We determine the share of Ag replaced by Pd at which the bulk modulus of Ag (fcc) reaches 137.66 GPa, within 4.00 GPa, using PBEsol calculations in VASP 6.6.1. Calculations are available only at 0, 25, 50, 75 and 100 %.

The calculation at 0 %, the starting point, gives 118.31 GPa.

Because the first run, at the end of the range, produced a value below the target, the search continued on the only side left. The run at 50 % gave 157.21 GPa.

A straight line through the two most recent points meets the target near 25 %. The run at 25 %, the nearest possible setting, yields 137.27 GPa.

This result lies within the tolerance, which ends the search after three runs.